Determination of the strain along [010] under uniaxial stress at which ZrHf2TiO8 (Pm) attains a target uniaxial stress

For ZrHf2TiO8 (Pm), the strain along [010] under uniaxial stress giving a uniaxial stress of -1.9 GPa, with a tolerance of 0.3 GPa, was searched for. The calculations were carried out at the PBEsol level using VASP. Calculations can be performed only at the following settings: -1.6, -0.8, +0.8 and +1.6 %.

At +0.8 %, a value of 1.7 GPa was obtained in the first run. A value that is too high has been obtained up to this point. Since more stretching needs more tensile stress, the setting -0.8 % is selected next, and the result is -1.7 GPa. This lies within the tolerance, and the search is ended.